Question: which of 13 crystals of space group C2/m has a volume per atom of 8.4 Å³, within 0.7 Å³? The volume per atom is calculated with PET-OMAD-S in UPET, one candidate at a time. The mean atomic mass of each candidate is already known:

```
candidate	mean atomic mass (u)
KAg3Se2	86.77
WAs2	111.23
YSc4Al2N7	30.05
Ca6InAu	69.03
ZrHf4C5	86.52
Ge7C	65.05
Hf2Nb5N7	65.68
TiMo5N6	50.97
MgAu2SnSe4	106.60
In2Au3Sb	157.05
Zr2CN	52.12
LiO	11.47
SnPb5Se6	135.71
```

Earlier results for crystals of space group C2/m show that a higher mean atomic mass mostly goes with a larger volume per atom, which guides the choice.

First up is TiMo5N6, at 9.7 Å³. The result is too high. Next comes YSc4Al2N7, whose mean atomic mass is lower (30.05 u). It gives 10.9 Å³. Against the rule of thumb, YSc4Al2N7 lands further from the target. The mean atomic mass alone does not decide the result, and the search continues. To come down, the next choice is LiO, whose mean atomic mass of 11.47 u is lower. It gives 8.8 Å³. That matches the target of 8.4 Å³, so this is the crystal sought, found after three runs.